Finding the pressure that gives Sr2HfTiO6 (P4/mmm) a chosen minimum direct gap

We want to find the pressure at which Sr2HfTiO6 (P4/mmm) has a minimum direct gap of 2.57 eV, give or take 0.01 eV. To get there we run PBE calculations in CP2K. The settings we can run are 0, 4, 8 and 12 GPa, and those are the only ones available to us.

A first run at 0 GPa gives 2.45 eV.

Starting at the edge of the available settings gave a value below what we want. Nothing lies past that edge, so the search can only continue inward, with 4 GPa. That run gives 2.51 eV.

A straight line through the two most recent points crosses the target at about 8.0 GPa. Running at the nearest setting, 8 GPa, gives 2.56 eV.

This is close enough to 2.57 eV, and we can stop after three runs.